# Searching among crystals of space group R3 for a crystal with a chosen band gap

This search looks among 12 crystals of space group R3 for a band gap of 2.75 eV within 0.10 eV. Each candidate is calculated in turn with r2SCAN in GPAW 26.7.0. Before these calculations, all structures were relaxed with PBEsol.

Below, each candidate is listed with its known mean atomic mass.

| candidate | mean atomic mass (u) |
|---|---|
| Ga5InAs6 | 76.1 |
| Au6AsPS6 | 105.7 |
| Zn2SiSnO6 | 37.4 |
| Sc2GaInO6 | 37.0 |
| Nb2GeO6 | 39.4 |
| AlBi3O6 | 75.0 |
| AlGa5Sb3As3 | 80.5 |
| Nb2SnO6 | 44.5 |
| InFe3O6 | 37.8 |
| YAl2InO6 | 35.4 |
| Y2AlGa3In2O12 | 41.8 |
| Li7NbO6 | 17.0 |

Guiding the choice is a rule from earlier results for crystals of space group R3: as mean atomic mass rises, band gap mostly falls.

For the first candidate, Nb2SnO6, the band gap comes out at 2.46 eV.

Too low. Next is InFe3O6, whose mean atomic mass of 37.8 u is lower, with a result of 1.50 eV.

Contrary to the rule of thumb, the value for InFe3O6 lies further off, so mean atomic mass does not settle everything. The search goes on from here. Since the result is too low, Li7NbO6 is chosen next for its lower mean atomic mass of 17.0 u, and it gives 4.29 eV.

Joining the last two results by a straight line gives a mean atomic mass of about 28.5 u. YAl2InO6, with 35.4 u, is nearest among those left and yields 4.16 eV.

Since the result is too high, Zn2SiSnO6 is chosen next for its higher mean atomic mass of 37.4 u, and it gives 2.78 eV.

This crystal is the one that was looked for, and the search ends here.